**Finding the biaxial strain in the (110) plane that gives TiO2 (I4_1/amd) a chosen isotopically pure lattice thermal conductivity at 300 K**

This section follows a search for the biaxial strain in the (110) plane at which the isotopically pure lattice thermal conductivity at 300 K of TiO2 (I4_1/amd) equals 8.6 W/(m K) within 0.1 W/(m K), using PET-MAD-S 1.6 in UPET 0.3.1. We cannot choose the setting freely, because runs are possible only at 0, +1.5, +3 and +4.5 %.

The first run, at +1.5 %, gives 7.8 W/(m K). This value lies below the target. One run alone does not tell us in which direction to go, so we try 0 % next and obtain 8.6 W/(m K). With this value inside the tolerance, the search is complete after two runs.